Target mean nearest-neighbour distance of TiAlCoPt (Pmmm) and the corresponding biaxial strain in the (001) plane

A mean nearest-neighbour distance of 2.5751 Å, within 0.0040 Å, was sought for TiAlCoPt (Pmmm) by varying the biaxial strain in the (001) plane. All runs were performed with MACE-MPA-0 in MACE. The settings available for the runs are limited to -2.4, -1.6, -0.8 and 0 %.

The first run, at 0 %, gave 2.6073 Å. The result up to this point was too high. This, together with the fact that stretching a crystal usually moves its atoms apart, led to −1.6 % being calculated next, and 2.5656 Å was obtained. The results at −1.6 % and 0 % bracket the target. At −0.8 %, between them, 2.5865 Å was obtained. Between −1.6 % and −0.8 %, two neighbouring settings, the target of 2.5751 Å is passed, but neither result lies within the tolerance. The nearer one belongs to −1.6 % and amounts to 2.5656 Å. On a straight line between the two, the target would be reached at about −1.24 %.

The runs described above are listed in the following table in the order in which they were performed.

| strain (%) | mean nearest-neighbour distance (Å) |
|---|---|
| 0 | 2.6073 |
| −1.6 | 2.5656 |
| −0.8 | 2.5865 |